At which share of Se replaced by S does the mean nearest-neighbour distance of VCu3Se4 (P-43m) reach 2.2324 Å within 0.0050 Å? Determined by calculations with r2SCAN in VASP. Calculations can be run at 0, 25, 50, 75 and 100 % and at no other settings.

Run 1 at 25 %: 2.2820 Å. The value is too high, and the direction is not yet known. A second run at 50 % gives 2.2665 Å.

The step helped but not enough. Continuing to 75 % gives 2.2478 Å. A straight line through the last two runs reaches the target at about 96 %. The nearest available setting, 100 %, gives 2.2359 Å. The search is complete after four runs, as this result lies within tolerance.